**Searching crystals that contain strontium for a target effective hole mass**

This search goes through 8 crystals that contain strontium until one reaches an effective hole mass of 1.3 mₑ within 0.1 mₑ. Calculations use PBE+D4 in CP2K, one candidate at a time. Earlier calculations give the following values of band gap for the candidates.

| candidate | band gap (eV) |
|---|---|
| SrZnAsF (P4/nmm) | 0.7 |
| Sr2SeSO2 (Cc) | 1.1 |
| K5Sr2Sb3 (I4/mmm) | 0.5 |
| SrZnPF (P4/nmm) | 0.9 |
| K5BaSrSb3 (I-4m2) | 0.5 |
| NaSrIn3P4 (P-43m) | 0.3 |
| Ba2SrCl6 (P-62m) | 4.5 |
| Na4SrTe2F2 (P4/mmm) | 0.6 |

For crystals that contain strontium, earlier results link a larger band gap to a larger effective hole mass in most cases. This trend guides which candidate is tried next.

First, SrZnPF is calculated, giving an effective hole mass of 0.4 mₑ. Since the value is too low, we choose Ba2SrCl6, whose band gap is larger at 4.5 eV. The result is 1.3 mₑ. The search therefore ends here, with this crystal as the one sought.